# Search among crystals of space group R32 for a given minimum direct gap

Among 11 crystals of space group R32, we look for one with a minimum direct gap of 1.31 eV, to within 0.10 eV. Candidates are calculated one after another with LDA in SIESTA. The mean atomic mass is already known for each candidate and is listed below.

| candidate | mean atomic mass (u) |
|---|---|
| YTlO3 | 68 |
| AlGaO3 | 29 |
| AlInS3 | 48 |
| AlInO3 | 38 |
| ScAl5N6 | 22 |
| GaInO3 | 47 |
| ZnSnO3 | 46 |
| YInO3 | 50 |
| ScInO3 | 42 |
| Al5BN6 | 19 |
| YAlO3 | 33 |

For crystals of space group R32, earlier results indicate that the minimum direct gap is mostly smaller where the mean atomic mass is higher. The choice of candidates follows this trend.

1. We start with ScInO3. The result is 3.10 eV.
2. Since the value exceeds the target, we move to a higher mean atomic mass and take YTlO3, whose mean atomic mass is 68 u. The result is 1.34 eV.

The tolerance is met, and the search ends with this crystal.